We look for the biaxial strain in the (0001) plane that brings the mean nearest-neighbour distance of Mg2Zn3SeS4 (R3m) to 2.395 Å (tolerance 0.001 Å), calculating with PET-MAD-S 1.6 in UPET. Runs are restricted to 0, +1.5, +3 and +4.5 %, and no other settings can be requested.

Starting at 0 %, the result is 2.368 Å. So far the result is too low. It is known that stretching a crystal usually moves its atoms apart, so +3 % is the next setting to try. It gives 2.387 Å. The last two runs, joined by a straight line, point to about +4.3 %. The closest setting we can use is +4.5 %, giving 2.395 Å. With this result inside the tolerance, the search is complete.